The aim is a strain normal to the plane of -1.66 % for HfMoN2 (P-3m1), within 0.20 %. The biaxial strain in the (11-20) plane required is searched for with PET-MAD-S 1.6 in UPET 0.3.1. Calculations are available for -2, -1, +1 and +2 % only.

The search is started at -1 %, which gives 0.96 %. So far the value is too high. +2 % is tried next, since a crystal that is stretched in a plane usually gets thinner across it. It gives -1.79 %. This meets the target: at +2 %, -1.79 % is obtained, after two runs in all.